For MgZn3O4 (I-42m), find the biaxial strain in the (100) plane that gives a volume per atom of 12.309 Å³, within 0.020 Å³. Method PBE, program unnamed. Only -3, -1.5, 0, +1.5 and +3 % are available as settings.

Beginning at 0 %: 12.275 Å³. So far the value is too low. It is known that stretching a crystal usually gives it more volume, so the next run uses +3 % and gives 12.422 Å³.

Between 0 % and +3 % the target is crossed. Next +1.5 %, giving 12.362 Å³. No match. The target of 12.309 Å³ sits between the results for the adjacent settings 0 % and +1.5 %, both outside tolerance. 0 % is closest with 12.275 Å³. A straight line between the two results meets the target at roughly +0.6 %.